Which of 10 crystals of space group R3m reaches a minimum optical phonon frequency of 33.6 cm⁻¹ within 3.0 cm⁻¹? I address this with PBEsol calculations in VASP, one candidate after another. I start from the mean nearest-neighbour distance values of the candidates, known from earlier calculations and collected in the following table.

\begin{tabular}{lr}
\hline
candidate & mean nearest-neighbour distance (Å) \\
\hline
ZnInPS & 2.3904 \\
Zn3CdSe2S2 & 2.3818 \\
Cu3TeS3Cl & 2.2935 \\
B2SbAs & 2.1157 \\
Al5SbAs4 & 2.4768 \\
ScGaN2 & 1.9876 \\
ZnGaPS & 2.3315 \\
SnTe & 3.1346 \\
In4As3P & 2.6017 \\
PbTiO3 & 1.9956 \\
\hline
\end{tabular}

Among crystals of space group R3m, a larger mean nearest-neighbour distance has mostly gone with a lower minimum optical phonon frequency in earlier results, and I rely on this to choose among the candidates.

A first calculation for SnTe yields 30.2 cm⁻¹.

Since the value is too low, the next candidate should have a smaller mean nearest-neighbour distance. I take In4As3P (2.6017 Å), which yields 35.1 cm⁻¹.

I therefore take this crystal as the one I was looking for, since its result meets the target within the tolerance. In total I made two runs.